To find which of 12 crystals of space group Amm2 reaches a mean nearest-neighbour distance of 2.70 Å (within 0.04 Å), I ran PBE in VASP 6.6.1 on one candidate after another. The table below gives the known mean atomic mass of each candidate.

```
candidate    mean atomic mass (u)
CdHgIr2O6                      79
TaNbV2O10                      38
Ga2NiAg                        77
NaBSe2                         48
KMg2Zn2AsO3                    38
Ca2Zr2Se5S                     69
TiAl4Mo                        42
Cu4SeS                         61
AlNi                           43
KAgH2O2                        30
ZnCd3S4                        66
Be3CuO4                        19
```

For crystals of space group Amm2, earlier results show that those with a higher mean atomic mass mostly have a larger mean nearest-neighbour distance, so I used that to guide the choice. I began with Be3CuO4. Its mean nearest-neighbour distance comes out at 1.67 Å. That is too low. The next candidate has a higher mean atomic mass. It is Ca2Zr2Se5S, at 69 u, and it gives 2.68 Å. So this is the crystal I was looking for.